At which strain along [0001] under uniaxial stress does the density of MoSe2 (P6_3/mmc) come to 6.971 g/cm³, to within 0.009 g/cm³? Calculations with rev-vdW-DF2 in VASP 6.6.1 are used to answer this. Calculations are available only at the following settings: -3, -2, -1 and 0 %.

At 0 %, the initial calculation yields 6.855 g/cm³. So far the result is too low. It is known that stretching a crystal usually lowers its density. The search therefore moves to -1 %, which yields 6.916 g/cm³. Linear estimation from the two latest results suggests a setting of about -1.9 %. The nearest one available, -2 %, returns 6.977 g/cm³. The deviation from the target is within the tolerance, and the search stops here.

For reference, all runs are summarised below in chronological order.

```
strain (%)  density (g/cm³)
0                     6.855
-1                    6.916
-2                    6.977
```